### A target mean nearest-neighbour distance for ZrHf3N4 (Imm2) and the strain along [010] under uniaxial stress that yields it

The mean nearest-neighbour distance of ZrHf3N4 (Imm2) depends on the strain along [010] under uniaxial stress. We look for the strain along [010] under uniaxial stress that gives 2.2716 Å, within 0.0010 Å. For this we run PBE calculations in SIESTA. Only a fixed set of settings is available. These are -2, -1, 0, +1 and +2 %.

The first setting tried is +1 %. It yields 2.2821 Å.

So far the result is too high. Since stretching a crystal usually moves its atoms apart, we move to -1 %. The result is 2.2711 Å.

The tolerance is met. The search took two runs in total.